The question is at which biaxial strain in the (0001) plane the density of NbN (NiAs type) reaches 8.460 g/cm³, within 0.010 g/cm³. We answer it with PBEsol calculations in VASP. No settings other than -1, -0.5, 0, +0.5 and +1 % can be used for a run.

We begin with 0 %, which yields 8.516 g/cm³. Known from physics: stretching a crystal usually lowers its density. With the current value too high, the search moves to +1 % and obtains 8.394 g/cm³. A straight line through the last two runs reaches the target at about +0.46 %. The nearest available setting is +0.5 %, which gives 8.455 g/cm³. That is close enough to the target, and no further run is needed.